For W2Se3S (single layer), the question is which biaxial strain in its plane brings the film height to 3.39 Å, within 0.01 Å. This is answered by calculations with PBE in GPAW. Runs are limited to 0, +1.2, +2.4 and +4.8 %, and no intermediate settings are available.

Starting at +4.8 %, we obtain 3.31 Å.

A value that is too low at the outermost setting leaves only one direction for the search. The next run therefore used +2.4 %, and the value obtained was 3.36 Å.

The last two results define a straight line that meets the target at about +1.0 %. At +1.2 %, the nearest setting available, the value is 3.38 Å.

The result is within the tolerance of the target value, so no further runs are needed.